We look for the share of Se replaced by Te that brings the lattice parameter a of Sn4Se3S5 (R3m) to 7.668 Å, allowing a deviation of 0.010 Å. Each run uses PET-OMat-S in UPET. We are restricted to runs at 0, 33.3, 66.7 and 100 %.

A first run is made at 100 %, and it gives 7.742 Å. Next comes 33.3 %, which gives 7.636 Å. It is chosen because the first run, made at the extreme setting, gave a value that was too high, so only settings on the opposite side are left to try. The linear estimate from the last two runs is about 53 %. The closest setting we can use is 66.7 %, and there the result is 7.672 Å. No more runs are needed, since this result is within the tolerance of the target.